The search covers 9 crystals of three elements, with a bulk modulus of 172.12 GPa, within 8.00 GPa, as the aim. One candidate at a time is calculated with PET-OMAD-S in UPET 0.3.1. The following table gives, for each candidate, the mean nearest-neighbour distance obtained in earlier calculations.

\begin{tabular}{lr}
\hline
candidate & mean nearest-neighbour distance (Å) \\
\hline
NaScSe2 (R-3m) & 2.765 \\
Nb3AsP2 (C2) & 2.522 \\
RbLuS2 (R-3m) & 2.841 \\
GeSn4Te5 (I4) & 2.991 \\
Al3GaSb4 (P-4m2) & 2.659 \\
ZrTiN2 (P4/mmm) & 2.197 \\
PtWSi (Pnma) & 2.391 \\
TaNb5P6 (Pmm2) & 2.522 \\
Sc2GeS4 (Cccm) & 2.547 \\
\hline
\end{tabular}

For crystals of three elements, earlier results show that a larger mean nearest-neighbour distance mostly goes with a lower bulk modulus, and this guides the choice.

First, NaScSe2 is calculated, giving 44.98 GPa. This result is too low, so a crystal with a smaller mean nearest-neighbour distance is taken next: Nb3AsP2, with a mean nearest-neighbour distance of 2.522 Å. It gives 169.69 GPa. The result meets the target of 172.12 GPa within the tolerance, so this is the crystal sought.